Search among crystals of space group Fm-3m that contain bromine for a crystal with a specified band gap

To identify a crystal with a band gap of 1.493 eV (tolerance 0.070 eV) among 8 crystals of space group Fm-3m that contain bromine, PBEsol calculations were run in ABINIT for one candidate at a time.

Previously calculated values of the volume per atom for the candidates are summarised below.

| candidate | volume per atom (Å³) |
|---|---|
| K2TeBrF6 | 23.494 |
| Rb2SeBr6 | 31.933 |
| Cs2TeBrF6 | 24.640 |
| Cs2InAgBr6 | 32.508 |
| Rb3SbBr6 | 42.045 |
| Rb2SnBr6 | 33.464 |
| Cs2SeBr6 | 33.877 |
| Rb2TeBrF6 | 23.863 |

Earlier results for crystals of space group Fm-3m that contain bromine showed that those with a larger volume per atom mostly had a larger band gap. This guided the choice of candidates.

1. For Cs2InAgBr6, the first crystal calculated, the result was 0.000 eV.
2. The next candidate, Rb3SbBr6, was chosen for its larger volume per atom of 42.045 Å³, because the previous value was too low. It gave 2.767 eV.
3. The value was above the target. A crystal with a smaller volume per atom, Cs2SeBr6 at 33.877 Å³, was calculated next and yielded 1.728 eV.
4. Since the value exceeded the target, the next candidate had a smaller volume per atom. This was Rb2SnBr6 (33.464 Å³), which gave 1.130 eV.

The search ended without a match. From the results obtained and the rule that guided the search, the volume per atom of the wanted crystal was expected to lie between 33.464 Å³ and 33.877 Å³, but none of the untried candidates fell in that range. The closest result was that of Cs2SeBr6, at 1.728 eV.